For 11 crystals that contain zirconium, the minimum direct gap is computed candidate by candidate with PBE in GPAW until one reaches 2.388 eV within 0.060 eV. From earlier calculations, the candidates have the following formation energies:

| candidate | structure | formation energy (eV/atom) |
|---|---|---|
| ZrTiSn2O6 | P4mm | −2.347 |
| PbZrO3 | R3m | −2.489 |
| Zr2HfGeO8 | P-42m | −2.991 |
| ZrSi4GeN8 | F-43m | −0.710 |
| BaSrZrSnO6 | I-4 | −2.751 |
| ZrTiO4 | Pc | −3.217 |
| Zr2HfSiO8 | I-4 | −3.222 |
| SrZrO3 | Amm2 | −3.264 |
| ZrHfTi2S8 | Cmm2 | −1.311 |
| NaLaZr2O6 | P4/mmm | −3.159 |
| CaZrAl2O6 | P4/mmm | −2.866 |

Candidates are ordered using a trend found earlier for crystals that contain zirconium, in which a higher formation energy mostly goes with a smaller minimum direct gap.

The first candidate, PbZrO3, gives a minimum direct gap of 3.093 eV. Since the result is too high, the next candidate has a higher formation energy. ZrTiSn2O6, with −2.347 eV/atom, gives 2.403 eV. This is the crystal that was sought, and the search ends.